The task is to find the strain along [11-20] under uniaxial stress at which Si5Sn7 (P3m1) has a mean nearest-neighbour distance of 2.5866 Å, give or take 0.0009 Å. We use PBEsol in VASP and try one setting after another. Only -2.4, -1.2, 0, +1.2 and +2.4 % are available as settings for the runs, and any answer must be chosen from among them.

We begin with a first run at 0 %, which gives 2.5884 Å.

Because the current value is too high, we need to push it the other way. Here a basic physical fact helps: stretching a crystal usually moves its atoms apart. Following it, we choose −2.4 % and obtain 2.5789 Å.

Because the target is somewhere between the values at −2.4 % and 0 %, the next step is −1.2 %, which yields 2.5841 Å.

Since −1.2 % and 0 % are neighbours and the target 2.5866 Å lies between their results, there is nothing left to try, and neither result is close enough. The best we can offer is 0 %, with 2.5884 Å. A straight line through the two results reaches the target at roughly −0.5 %.